# Finding the biaxial strain in the (0001) plane at which Sc2TiGeO6 (R3) reaches a given band gap

The aim was to find the biaxial strain in the (0001) plane at which the band gap of Sc2TiGeO6 (R3) reached 1.687 eV, within 0.004 eV. Calculations with PBEsol in CP2K were used to answer this. The crystal structures had been relaxed with LDA before these calculations. The set of settings at which runs could be made was restricted to -1, 0, +1 and +2 %.

At 0 %, the first run gave 1.673 eV.

As the value fell short of the target and one run could not show the direction, a second run was made at +2 %. It returned 1.695 eV.

From the last two runs, a linear estimate placed the target near +1.3 %. The nearest available setting, +1 %, gave 1.685 eV.

This value was accepted as within the tolerance, which ended the search.